Which of the crystals of space group I-4m2 that contain hydrogen has the wanted band gap

Among 11 crystals of space group I-4m2 that contain hydrogen, we looked for one with a band gap of 4.440 eV, within 0.200 eV. The band gap was calculated with PBE in VASP, candidate by candidate.

The volume per atom of every candidate was already known from earlier calculations. Here they are.

```
candidate,volume per atom (Å³)
CsAlH4,20.6
KAlH4,16.2
KNaPdH4,16.6
NaCuPdH4,10.3
RbAlH4,18.1
NaAlH4,12.2
NaLiPtH4,11.6
NaAgPdH4,11.7
CaMgHN,13.5
NaLiPdH4,11.6
AlTlH4,15.5
```

The choice followed earlier results for crystals of space group I-4m2 that contain hydrogen. In these, the band gap was mostly larger where the volume per atom was larger.

NaCuPdH4 was calculated first. The band gap was 0.000 eV.

The value fell short, so we moved to a larger volume per atom. CsAlH4, at 20.6 Å³, gave 4.519 eV.

With 4.519 eV, CsAlH4 was close enough to 4.440 eV. The search used two runs.